The lattice parameter a of HfW2N3 (P-3m1) was to be brought to 3.0808 Å, within 0.0020 Å, by choosing the pressure. Each run used PBE in SIESTA. Runs were possible only at 0, 4, 8 and 16 GPa.

At 0 GPa, the first run gave 3.0928 Å.

The value so far was too high. Since pressure usually shortens the lattice parameters, the next run used 4 GPa, which gave 3.0812 Å.

The tolerance was met at this point, and the search for 3.0808 Å was complete.